Share of In replaced by Sc required for a target lattice parameter b in LaInO3 (Pnma)

The share of In replaced by Sc that brings the lattice parameter b of LaInO3 (Pnma) to 8.220 Å ± 0.009 Å is sought, using MACE-MPA-0+D3(BJ) in MACE. Permitted settings for the runs are 0, 25, 50, 75 and 100 %. Intermediate values are not available.

Run 1 is at 50 %: 8.167 Å. The result falls short of the target. A second run at 100 %, to find the direction, gives 8.078 Å. The last two runs, joined by a straight line, meet the target at roughly 20 %. The next run is at 25 %: 8.217 Å. This is close enough to 8.220 Å. The search is complete.